Crystals of space group Cm screened by transverse speed of sound

Task: among 10 crystals of space group Cm, find one with a transverse speed of sound of 2.10 km/s, within 0.06 km/s. The transverse speed of sound is calculated one candidate at a time with MACE-MPA-0 in MACE. Each candidate comes with a known mean atomic mass, as follows:

| candidate | mean atomic mass (u) |
|---|---|
| Al3AsPN | 33.47 |
| Cu4SiSnTe6 | 97.21 |
| Y3ScGaInN6 | 48.35 |
| Mg2Zn3CdTe2Se4 | 77.35 |
| Al2GaInSb4 | 90.69 |
| In2SiGeO7 | 40.21 |
| Mg2Zn3O5 | 32.47 |
| Zn2CdHg3Te6 | 134.21 |
| Ga3InAs4 | 77.96 |
| Ge2B12C | 19.13 |

Earlier results for crystals of space group Cm show that a higher mean atomic mass mostly goes with a lower transverse speed of sound. This guides the choice. A first run on Al3AsPN returns a transverse speed of sound of 3.37 km/s. Above target, so Ga3InAs4 is chosen for its higher mean atomic mass of 77.96 u. It yields 2.29 km/s. Joining the last two results by a straight line points to a mean atomic mass of roughly 85.79 u. Al2GaInSb4 lies nearest with 90.69 u and yields 2.19 km/s. Linear estimate from the last two results: a mean atomic mass near 102.15 u. Of the remaining candidates, Cu4SiSnTe6, at 97.21 u, comes nearest. Result: 1.80 km/s. No match was found. Given the rule that guided the search and the values found so far, the mean atomic mass of the wanted crystal should fall between 90.69 u and 97.21 u. Every untried candidate lies outside that range. The nearest value came from Al2GaInSb4, at 2.19 km/s.